**Screening crystals that contain yttrium for a desired volume per atom**

The aim is to find, among 14 crystals that contain yttrium, one with a volume per atom of 11.13 Å³ within 0.60 Å³. Candidates are calculated one at a time with SevenNet-0 in SevenNet 0.13.0. The following table lists the mean atomic mass of each candidate, which is already known.

```
candidate,structure,mean atomic mass (u)
YAl3,Cu3Au type,42.5
YHfNi4,F-43m,83.7
YAlO3,I4/mcm,32.8
NaYSeS,Cm,55.7
YAgSeO,R3m,72.9
Y3AlO6,Cmc2_1,39.0
Y2TiAlO6,Fm-3m,34.9
Y3InP3N,P4/mmm,61.1
Y4ZnAs4O,P-43m,73.7
NaYBi,I4/mmm,107.0
YMg2,P6_3/mmc,45.8
YV2AlO8,I-4,28.8
YZrPt2,Amm2,142.6
YNbO4,Cmmm,41.0
```

The choice is guided by earlier results for crystals that contain yttrium: in these, a higher mean atomic mass mostly accompanies a larger volume per atom. The search begins with YAl3. Its volume per atom is calculated as 19.38 Å³. Since the result is too high, YV2AlO8 is chosen next for its lower mean atomic mass of 28.8 u. The result is 11.03 Å³. This matches the target of 11.13 Å³ within the tolerance, so the search is complete.